Search for the pressure that gives Ag4TeSe (Pc) a target lattice parameter b

The question is at which pressure the lattice parameter b of Ag4TeSe (Pc) reaches 4.546 Å, within 0.008 Å. Calculations with PET-OMat-S in UPET answer it. Only the settings 0, 0.5, 1 and 1.5 GPa are available for runs.

The search starts at 0 GPa. The result is 4.638 Å. Status: the value is too high. Known relation: pressure usually shortens the lattice parameters. Next setting: 1 GPa. Result: 4.502 Å. A straight line through the last two runs reaches the target at about 0.68 GPa. The nearest available setting is 0.5 GPa. It gives 4.541 Å. This matches the target of 4.546 Å closely enough. The search ends.